## Which of the crystals of two elements has the wanted maximum zone-centre phonon frequency without LO shift

PBE calculations in the unnamed plane-wave code are used to find, among 12 crystals of two elements, one with a maximum zone-centre phonon frequency without LO shift of 261.11 cm⁻¹. A result within 10.00 cm⁻¹ counts as a match. Candidates are calculated one by one. The mean atomic mass of each candidate is already known and listed below.

<table>
<tr><th>candidate</th><th>mean atomic mass (u)</th></tr>
<tr><td>ZnF2 (P4_2/mnm)</td><td>34.46</td></tr>
<tr><td>MnSe (NiAs type)</td><td>66.95</td></tr>
<tr><td>AuPt (WC type)</td><td>196.03</td></tr>
<tr><td>V2Mo (cubic Laves)</td><td>65.94</td></tr>
<tr><td>TiH2 (fluorite)</td><td>16.63</td></tr>
<tr><td>Ni2Si (antifluorite)</td><td>48.49</td></tr>
<tr><td>SiSn (Cm)</td><td>73.40</td></tr>
<tr><td>ZnS (zinc blende)</td><td>48.72</td></tr>
<tr><td>La3Pb (Cu3Au type)</td><td>155.98</td></tr>
<tr><td>FePd (CsCl type)</td><td>81.13</td></tr>
<tr><td>NiCu2 (I4/mmm)</td><td>61.93</td></tr>
<tr><td>AlIr (CsCl type)</td><td>109.60</td></tr>
</table>

Among crystals of two elements, those with a higher mean atomic mass mostly have a lower maximum zone-centre phonon frequency without LO shift. The search uses this as a guide. The first candidate is MnSe. Its maximum zone-centre phonon frequency without LO shift comes out at 191.71 cm⁻¹. The result is below the target. The next candidate should have a lower mean atomic mass. NiCu2, at 61.93 u, gives 242.90 cm⁻¹. This is too low. A crystal with a lower mean atomic mass is next: Ni2Si, with 48.49 u. It gives 385.18 cm⁻¹. Above the target. The search turns to ZnS, whose mean atomic mass is 48.72 u, a higher value. Its result is 259.99 cm⁻¹. This crystal is the one sought. The search ends.